### Search over pressure for a given maximum zone-centre phonon frequency without LO shift of Si3Ge (R3m)

Using UPET with PET-OMAD-S, a series of runs is made to locate the pressure at which the maximum zone-centre phonon frequency without LO shift of Si3Ge (R3m) matches 493.7 cm⁻¹ to within 1.0 cm⁻¹. Calculations can be run only at the following settings: 0, 1, 2, 3 and 4 GPa.

The first run, at 3 GPa, gives 507.2 cm⁻¹. The value is too high. With only one point there is no indication of direction, so a second run follows at 4 GPa, giving 513.2 cm⁻¹. Fitting a straight line to the last two results puts the target at roughly 0.8 GPa. The closest setting that can be used is 1 GPa, and it gives 494.4 cm⁻¹. The result is within tolerance, which concludes the search.